Calculations with PBEsol in VASP are used to find the biaxial strain in the (001) plane that gives BaNaZrBiO6 (F-43m) a band gap of 1.352 eV, with a tolerance of 0.010 eV. Runs are available at -0.5, 0, +0.5 and +1 % and at no intermediate or further settings.

Starting at 0 %, the calculated value is 1.433 eV. The first value exceeds the target. To find which way to go, -0.5 % is tried next, which gives 1.500 eV.

The straight line through the two most recent results crosses the target at about +0.60 %. At +0.5 %, the nearest setting available, the result is 1.346 eV. This meets the target within the tolerance. The search stops here, with three runs made in total.

The table below records each of the runs described above in the sequence in which they were carried out.

\begin{tabular}{lr}
\hline
strain (\%) & band gap (eV) \\
\hline
0 & 1.433 \\
-0.5 & 1.500 \\
0.5 & 1.346 \\
\hline
\end{tabular}